For Zn2Al2O5 (P6_3/mmc), we are looking for the pressure that gives a band gap of 2.89 eV within 0.01 eV. Each run is an r2SCAN calculation in VASP. All geometries come from an earlier relaxation with PBEsol. The available settings are 0, 4, 8 and 12 GPa, and nothing in between can be run.

First up is the run at 0 GPa, which gives 2.67 eV. A value that is too low from the very end of the range narrows things down to one side. Our next run therefore used 8 GPa, and it returned 2.82 eV. Following a straight line through the last two runs, the target should be near 11.7 GPa. At 12 GPa, the nearest setting available, we get 2.89 eV. That result falls inside the tolerance, which completes the search.